Goal: find the thickness of a film with (110) faces at which the density of states near the Fermi level of Ti2TaBi (P4/mmm) is 0.99 states/eV per atom, give or take 0.03 states/eV per atom. The calculations are done with PBEsol in CP2K 2026.2. Before these calculations, all structures were relaxed with r2SCAN. The available settings are 4.9, 7.4, 9.8 and 12.3 Å, and no others can be run.

The first result, at 4.9 Å, is 1.66 states/eV per atom. With the first run at one end of the range and its value too high, the remaining choices all lie on one side. Running 9.8 Å gives 0.98 states/eV per atom. With that, the result is inside the tolerance and no further runs are needed.